Question for this entry: at which strain along [111] under uniaxial stress does the band gap of SiC (zinc blende) come to 1.25 eV (within 0.01 eV)? I answer it with LDA runs in GPAW 26.7.0. For this, I am restricted to runs at 0, +1.5, +3 and +4.5 %.

At +4.5 % the result is 1.13 eV. My starting point was already at the end of the range, and the result there was too low. That leaves only one direction to go, so the next run was +1.5 %, which gave 1.25 eV. Good enough: the result is within tolerance, and I made two runs in total.